# Searching crystals of the CsCl type for a target lattice parameter a

Among 15 crystals of the CsCl type, which reaches a lattice parameter a of 2.674 Å to within 0.050 Å? Calculations with the unnamed code at the PBEsol level, one crystal at a time, decide it.

Listed below is the mean atomic mass of each candidate, already known:

```
candidate  mean atomic mass (u)
SiGe                         50
NaCl                         29
TlBr                        142
RuAl                         64
BaTe                        132
YCu                          76
FeAl                         41
MnAu                        126
NbAs                         84
LiF                          13
TaAs                        128
RbCl                         60
SnSb                        120
TiS                          40
AlOs                        109
```

The choice is guided by earlier results for crystals of the CsCl type: where the mean atomic mass is higher, the lattice parameter a is mostly larger.

We start with RbCl, which gives 3.887 Å.

Since the value is too high, we pick LiF with its lower mean atomic mass (13 u) and obtain 2.522 Å.

By a straight line through the last two results, the target lies at a mean atomic mass of about 18 u. The closest remaining crystal, NaCl (29 u), gives 3.447 Å.

No untried candidate has a mean atomic mass between 13 u and 29 u, the range indicated by the results and the search rule. The search therefore ends after three runs without a match, with LiF closest at 2.522 Å.